Goal: among 16 crystals of space group F-43m, find one whose elastic constant C44 is 56 GPa within 2 GPa. Method: PET-MAD-S 1.6 calculations in UPET, one candidate after another.

Before choosing, we collect what is already known. Earlier calculations provide the volume per atom for each candidate:

```
candidate    volume per atom (Å³)
CsRbInAuCl6                 28.92
CaLaCd4                     25.26
GaW4Te8                     25.14
LuYAgOs                     20.69
CuAgPdSb                    16.87
Ta4InTe4Se4                 26.74
InCuAgPd                    15.98
CsRbLiInCl6                 26.90
InCu2Ag                     15.41
Cu4AgSn                     14.21
Zn4SeO7                     12.29
SrLaCd4                     26.30
BaLaCd4                     27.44
KMg2Ga                      25.99
MgZrTlIr                    18.56
LiMgAgSn                    18.60
```

The choice is guided by earlier results for crystals of space group F-43m. In these, the crystals with a larger volume per atom mostly have a lower elastic constant C44.

Starting with LuYAgOs, we obtain 38 GPa.

The value is short of the target, so a crystal with a smaller volume per atom comes next. For InCu2Ag, with 15.41 Å³, the result is 40 GPa.

This is too low, so the next candidate should have a smaller volume per atom. We take Zn4SeO7, whose volume per atom is 12.29 Å³. It gives 56 GPa.

No further crystals need to be checked, because this result is within the tolerance. This crystal is the one that was looked for.